We looked for a crystal with a formation energy of −1.54 eV/atom, give or take 0.10 eV/atom, among 13 crystals that contain bismuth. Candidates were calculated one by one with PBEsol in the unnamed code.

Here is the mean atomic mass of every candidate, known beforehand:

| candidate | mean atomic mass (u) |
|---|---|
| Li12Bi4SO11 (Amm2) | 40.3 |
| AlGaBiP (P3m1) | 84.2 |
| Sr2Ti2Bi2OF2 (I4/mmm) | 82.5 |
| Ca2TaBiO6 (Pmm2) | 56.6 |
| Pt2Bi3Sb (R-3) | 189.8 |
| LaZnAuBi2 (P3m1) | 163.8 |
| Sr2NbBiO6 (Pmm2) | 57.3 |
| AuBi2Sb2 (Aea2) | 171.7 |
| In3Bi2P (P3m1) | 132.2 |
| Li2BiSbO6 (R3) | 44.1 |
| BiSbSe4 (Cmmm) | 107.8 |
| AuBi4 (Ccce) | 206.6 |
| La4Pt4Bi3Sb (P-43m) | 173.7 |

The choice is guided by earlier results for crystals that contain bismuth, where the formation energy is mostly higher when the mean atomic mass is higher.

The search begins with AuBi4, at 0.01 eV/atom. The result is above the target, so the next candidate should have a lower mean atomic mass. BiSbSe4, with 107.8 u, comes out at 0.04 eV/atom. BiSbSe4 didn't behave as the rule of thumb suggests, and the result drifted from the target. Other factors besides the mean atomic mass matter here, and we keep going. Since that is too high, we pick Li12Bi4SO11, whose mean atomic mass is lower at 40.3 u. Its result is −1.47 eV/atom. With −1.47 eV/atom, Li12Bi4SO11 reaches the target. It took three runs.